Here we search for the biaxial strain in the (001) plane that gives NbV2In (Ama2) a density of 7.643 g/cm³, within 0.009 g/cm³. Each run is a calculation with PBE in VASP. The available settings are -1.5, -0.75, 0, +0.75 and +1.5 %, and runs can only be done at these values.

Our first run is at 0 %. It gives 7.686 g/cm³. So far the value is too high. Here some physics helps: stretching a crystal usually lowers its density. Following that, we try +1.5 % and get 7.603 g/cm³. Following a straight line through the last two runs, the target should be at about +0.78 %. So we try +0.75 %, the nearest available setting, and get 7.642 g/cm³. Good, that lies within the tolerance of the target value. The search ends here.